Goal: a mean nearest-neighbour distance of 2.024 Å, to within 0.030 Å. The candidates are 11 crystals with the cubic perovskite structure. HSE06 calculations in VASP are run for one at a time.

The table lists the known mean atomic mass of each candidate:

```
candidate  mean atomic mass (u)
LaYO3                     55.16
BaTiO3                    46.64
KNbO3                     36.00
CaTiO3                    27.19
SrSnS3                    60.50
BaSiO3                    42.68
NaTaO3                    50.39
KTaO3                     53.61
LaAlO3                    42.78
CaSiO3                    23.23
RbPbBr3                  106.48
```

For crystals with the cubic perovskite structure, earlier results help. When the mean atomic mass is higher, the mean nearest-neighbour distance is mostly larger as well. The choice follows this trend.

We start with NaTaO3. The result is 2.134 Å.

Too high. We move to a lower mean atomic mass and pick LaAlO3 (42.78 u). The result is 2.045 Å.

Close enough. This is the crystal with a result near 2.024 Å, and no more candidates are needed.